The task is to bring the band gap of W2Mo2Se7S (P3m1) to 0.955 eV, within 0.020 eV, by changing the biaxial strain in the (0001) plane. Each run is an HSE06@PBE calculation in GPAW. We did not relax the structures again. They had been relaxed with r2SCAN+rVV10 before. The available settings are 0, +0.5, +1 and +1.5 %. Runs at any other setting are not possible.

Our first calculation is at 0 %. It yields 1.067 eV. The first setting lies at the end of the range. Its value is too high. So the search continues on the one side that is left, with +0.5 %. This gives 0.961 eV. This meets the target. The search is over after two runs.